Picking a crystal by its c-axis Drude plasma energy from crystals of space group P-6m2 that contain carbon

Suppose we need a c-axis Drude plasma energy of 4.04 eV, within 0.10 eV, and have 9 crystals of space group P-6m2 that contain carbon to choose from. Using PBEsol in the unnamed plane-wave code, we calculate the c-axis Drude plasma energy of one candidate after another. We start from the volume per atom values of the candidates, which come from earlier calculations:

| candidate | volume per atom (Å³) |
|---|---|
| Nb2VCN2 | 10.128 |
| Ti2CN | 11.312 |
| HfAlC2 | 13.128 |
| TaMoC2 | 10.702 |
| TiV2CN2 | 8.954 |
| TiNb2CN2 | 10.504 |
| WMoC2 | 10.221 |
| TiTa2CN2 | 10.508 |
| ZrMoC2 | 11.167 |

Among crystals of space group P-6m2 that contain carbon, a larger volume per atom mostly goes with a higher c-axis Drude plasma energy, according to earlier results. This helps us choose.

Candidate one is TiV2CN2, and its c-axis Drude plasma energy is 2.45 eV. The result is below the target, so we move to a larger volume per atom. The crystal WMoC2, at 10.221 Å³, gives 3.55 eV. The last two results give a linear estimate of about 10.785 Å³ for the volume per atom. Of the remaining crystals, TaMoC2, at 10.702 Å³, is nearest, and it gives 3.04 eV. The rule of thumb fails for TaMoC2: its result moved away from the target. The volume per atom is not the whole story, so we go on. Since the value is too low, the next candidate has a larger volume per atom: ZrMoC2 with 11.167 Å³, giving 3.99 eV. That is close enough to the target of 4.04 eV, so this crystal is the answer.